Among 9 crystals of space group Pm, one with an estimated Vickers hardness of 13.65 GPa within 0.40 GPa is sought. Each candidate is calculated separately using PET-OMat-S in UPET.

From earlier calculations, the mean nearest-neighbour distance of each candidate is known. The values are given in the following table.

| candidate | mean nearest-neighbour distance (Å) |
|---|---|
| GaIn3As2N2 | 2.265 |
| Al3In5Sb6AsP | 2.657 |
| Al8SbAs7 | 2.492 |
| Al3In5Sb6P2 | 2.633 |
| Al3GaInSb5 | 2.709 |
| Si3GeSnC3 | 1.984 |
| SiGe3Sn6 | 2.648 |
| Al2Ga4P3N3 | 2.069 |
| Si4GeSn2C5 | 1.972 |

The choice was guided by earlier results for crystals of space group Pm, in which a larger mean nearest-neighbour distance mostly comes with a lower estimated Vickers hardness.

Starting with GaIn3As2N2, the calculated estimated Vickers hardness is 4.80 GPa. Since the value is too low, the next candidate should have a smaller mean nearest-neighbour distance. Si4GeSn2C5 (1.972 Å) is chosen and gives 15.20 GPa. From the last two results, a linear estimate gives roughly 2.016 Å for the mean nearest-neighbour distance. The candidate left that comes nearest is Si3GeSnC3 (1.984 Å). It gives 13.76 GPa. This crystal is therefore the one that was looked for.